### Candidates among crystals of three elements for a wanted maximum zone-centre phonon frequency without LO shift

The target was a maximum zone-centre phonon frequency without LO shift of 683.8 cm⁻¹, within 20.0 cm⁻¹. The candidates were 13 crystals of three elements. I calculated one at a time, with r2SCAN in the unnamed plane-wave code. Earlier calculations give the volume per atom for each candidate:

```
candidate  structure  volume per atom (Å³)
AlGaNi2      Heusler                  11.8
Fe2CoSi        F-43m                  10.8
InAlN2          C2/m                  10.7
GaIn3Se4        Cmmm                  24.4
NaTaS3           R3c                  21.3
TiNbN2         P-3m1                  10.1
GaIn2As3       I-4m2                  26.5
YScN2           C2/m                  13.1
NbCo2Rh       P4/mmm                  12.7
Ba2HfO4       I4/mmm                  16.7
HfWSi           P3m1                  17.8
Bi2SO2          Pnnm                  18.1
MgZnO2         P-3m1                   9.5
```

Earlier results help here. For crystals of three elements, those with a larger volume per atom mostly show a lower maximum zone-centre phonon frequency without LO shift. So the volume per atom guides the search.

First up was GaIn2As3. The result was 245.0 cm⁻¹.

That falls short. A crystal with a smaller volume per atom should help, so I ran YScN2, whose volume per atom is 13.1 Å³. It gave 622.6 cm⁻¹.

A linear estimate from the last two results points to a volume per atom near 10.9 Å³. The closest remaining candidate is Fe2CoSi (10.8 Å³). The result was 343.6 cm⁻¹.

The result for Fe2CoSi moved away from the target, against the rule of thumb. So volume per atom isn't all that counts. I carried on with the search. With the value below the target, MgZnO2 is chosen for its smaller volume per atom of 9.5 Å³. Its result is 666.4 cm⁻¹.

This one fits, so I stopped here.